# Target maximum zone-centre phonon frequency without LO shift in crystals of three elements

The question is which of 15 crystals of three elements has a maximum zone-centre phonon frequency without LO shift of 689.48 cm⁻¹, within 20.00 cm⁻¹. The maximum zone-centre phonon frequency without LO shift is calculated with PET-MAD-S 1.6+D3(BJ) in UPET 0.3.1, one candidate after the other. The following table gives the known mean nearest-neighbour distance of the candidates. All values are from earlier calculations.

```json
[
  {"candidate": "MoSnS4 (I-4)", "mean nearest-neighbour distance (Å)": 2.28},
  {"candidate": "Ru4Ge3Sn (R3)", "mean nearest-neighbour distance (Å)": 2.47},
  {"candidate": "Hf2Se3S (P3m1)", "mean nearest-neighbour distance (Å)": 2.62},
  {"candidate": "TiSn4S10 (C2/m)", "mean nearest-neighbour distance (Å)": 2.52},
  {"candidate": "AlGa4As5 (R3m)", "mean nearest-neighbour distance (Å)": 2.44},
  {"candidate": "Zn3Te2S (I-4m2)", "mean nearest-neighbour distance (Å)": 2.50},
  {"candidate": "YPtBi (half-Heusler)", "mean nearest-neighbour distance (Å)": 2.88},
  {"candidate": "CdHg4Te5 (R3m)", "mean nearest-neighbour distance (Å)": 2.82},
  {"candidate": "Bi3SbSe6 (R3m)", "mean nearest-neighbour distance (Å)": 2.87},
  {"candidate": "Bi4TeSe5 (Cm)", "mean nearest-neighbour distance (Å)": 2.91},
  {"candidate": "LiBiF4 (R-3m)", "mean nearest-neighbour distance (Å)": 2.19},
  {"candidate": "BaMg2F6 (P-3m1)", "mean nearest-neighbour distance (Å)": 2.12},
  {"candidate": "HfPtSi (half-Heusler)", "mean nearest-neighbour distance (Å)": 2.62},
  {"candidate": "Si2GeC (I-42d)", "mean nearest-neighbour distance (Å)": 2.04},
  {"candidate": "AlInO3 (R32)", "mean nearest-neighbour distance (Å)": 1.96}
]
```

The choice follows a trend seen in earlier results for crystals of three elements. When the mean nearest-neighbour distance is larger, the maximum zone-centre phonon frequency without LO shift is mostly lower.

First we calculate LiBiF4. The maximum zone-centre phonon frequency without LO shift is 465.40 cm⁻¹.

This is too low. So a crystal with a smaller mean nearest-neighbour distance is next: AlInO3, with 1.96 Å. It gives 693.84 cm⁻¹.

This crystal meets the target of 689.48 cm⁻¹. The search ends here.